We searched 10 crystals with the rutile structure for a density of 4.586 g/cm³ within 0.300 g/cm³, running PBE in VASP 6.6.1 on one candidate at a time. Each candidate's mean atomic mass, known beforehand, is listed here.

| candidate | mean atomic mass (u) |
|---|---|
| Pt2Te | 173 |
| Mo2Sn | 104 |
| Cs2Cl | 100 |
| HfPt2 | 190 |
| Tl2Re | 198 |
| BiS2 | 91 |
| NbW2 | 154 |
| Hf2N | 124 |
| Tl2Se | 163 |
| ScCd2 | 90 |

The choice was guided by earlier results for crystals with the rutile structure: a higher mean atomic mass mostly went with a higher density.

The density of Mo2Sn, the first candidate, was 7.297 g/cm³.

The value exceeded the target, so we moved to a lower mean atomic mass and took ScCd2 (90 u), which gave 4.522 g/cm³.

This crystal was the one sought, which ended the search.